### The basal-plane lattice thermal conductivity at 300 K of B6P (R-3m) as a function of the biaxial strain in the (0001) plane

The question is this. At which biaxial strain in the (0001) plane does the basal-plane lattice thermal conductivity at 300 K of B6P (R-3m) reach 230.26 W/(m K), within 4.00 W/(m K)? Calculations with PBEsol in GPAW will answer it. Only the settings -1.2, 0, +1.2 and +2.4 % can be computed. Values between them are not available.

The first run, at 0 %, gives 209.07 W/(m K). The value is below the target. The direction to move is not yet known, so we try +1.2 %. The result is 185.03 W/(m K). A linear estimate from the last two results points to about −1.1 %. We take the closest setting, −1.2 %, and obtain 231.06 W/(m K). The target is reached at −1.2 %, with 231.06 W/(m K). In total, three runs were needed.

The runs described so far are gathered in the table below, in their original order.

```
strain (%)	basal-plane lattice thermal conductivity at 300 K (W/(m K))
0	209.07
1.2	185.03
-1.2	231.06
```